Solution sheet: biaxial strain in the (001) plane and the strain normal to the plane of ZnFeAsCl (Cm)

At which biaxial strain in the (001) plane does the strain normal to the plane of ZnFeAsCl (Cm) reach 2.02 %, within 0.30 %? Calculations with PBE+D3(BJ) in VASP answer this. We can run the calculation at -2.4, -1.2, +1.2 and +2.4 % only.

First run: -2.4 %. Result: 2.69 %.

So far the value is too high. Since a crystal that is stretched in a plane usually gets thinner across it, we move to -1.2 %. The result is 1.41 %.

The search ends without a match. 2.02 % falls between the results of the neighbouring settings -2.4 % and -1.2 %, but neither is within the tolerance. The closest is -1.2 %, at 1.41 %. Interpolating in a straight line gives about -1.8 %.